Here is how I searched 11 crystals that contain oxygen for an effective electron mass of 0.444 mₑ, to within 0.020 mₑ. Each candidate was calculated separately with optPBE-vdW in VASP. From earlier calculations, the minimum direct gap of each candidate is already known:

```
candidate,minimum direct gap (eV)
BaSiO3 (cubic perovskite),1.307
LaInAu2O4 (C2/m),1.309
LaGaAu2O4 (C2/m),1.067
KNbO3 (R3m),3.247
Ca2ScBiO6 (R-3),2.210
Ba2ScBiO6 (R-3),1.566
SnPb3O6 (R3),1.795
LaScAu2O4 (C2/m),2.453
LuCuO2 (R-3m),2.897
Sr2ScBiO6 (R-3),1.871
Au2C2SN2O (Pm),1.972
```

I chose with one rule in mind: for crystals that contain oxygen, earlier results show the minimum direct gap and the effective electron mass mostly rise together, so a larger minimum direct gap points to a larger effective electron mass. The first candidate was LaGaAu2O4. Its effective electron mass is 0.332 mₑ. That was too low. I tried LaInAu2O4 next, with a minimum direct gap of 1.309 eV, which is larger, and found 0.433 mₑ. So this is the crystal I was looking for, and I stopped after two runs.